Here I determine, with SevenNet-0 calculations in SevenNet, the strain along [100] under uniaxial stress at which SrRuO3 (I4/mcm) has a volume per atom of 12.548 Å³ within 0.009 Å³. I can give results for -2.4, -1.2, 0, +1.2 and +2.4 % only, since these are the settings at which runs are possible.

At -1.2 %, the first result is 12.500 Å³. The last result was too low. Since stretching a crystal usually gives it more volume, the target lies toward +1.2 %, and that run gave 12.590 Å³. A straight line through the last two runs reaches the target at about +0.1 %. The nearest available setting is 0 %, which gives 12.545 Å³. This falls within the tolerance, so I ended the search.